Among 11 films with (11-20) faces, I looked for one with a surface energy of 0.733 J/m² within 0.060 J/m², calculating the surface energy with PET-OMat-S in UPET for one candidate at a time. From earlier calculations, I compiled the mean nearest-neighbour distance of all candidates, as listed below.

```
candidate          crystal structure    film  mean nearest-neighbour distance (Å)
Sr2AgPtAs2(11-20)              P-6m2   8.7 Å                                2.693
AlGaIn3Sb5(11-20)                R3m   6.8 Å                                2.778
Hf2CN(11-20)                    R-3m   9.7 Å                                2.186
Ga2AuBi3(11-20)               P6/mmm   5.4 Å                                2.883
MnCoGe(11-20)               P6_3/mmc   8.0 Å                                2.421
Si3C(11-20)                     P3m1  10.1 Å                                2.003
Ga2InAs2P(11-20)                P3m1   4.1 Å                                2.420
PtBi(11-20)                NiAs type   8.7 Å                                2.792
InAgSe2(11-20)                  R-3m   5.9 Å                                2.714
Ba3NaN(11-20)               P6_3/mmc   8.3 Å                                3.007
KYS2(11-20)                     R-3m   6.1 Å                                2.783
```

Within films with (11-20) faces, earlier calculations show that the surface energy mostly moves against the mean nearest-neighbour distance, such that a larger mean nearest-neighbour distance means a lower surface energy. The search followed this trend. My first calculation was for Ba3NaN(11-20), giving 0.105 J/m². That is too low. Moving to a smaller mean nearest-neighbour distance, I calculated AlGaIn3Sb5(11-20), whose mean nearest-neighbour distance is 2.778 Å, and found 0.391 J/m². A linear estimate from the last two results places the target near a mean nearest-neighbour distance of 2.504 Å. The nearest remaining candidate is MnCoGe(11-20), with 2.421 Å, which gave 1.561 J/m². Drawing a straight line through the two most recent points, I expect the target at a mean nearest-neighbour distance of roughly 2.674 Å. I therefore calculated Sr2AgPtAs2(11-20), whose mean nearest-neighbour distance of 2.693 Å is the closest left, and obtained 0.751 J/m². The crystal thus meets the criterion, and the search was complete after four runs.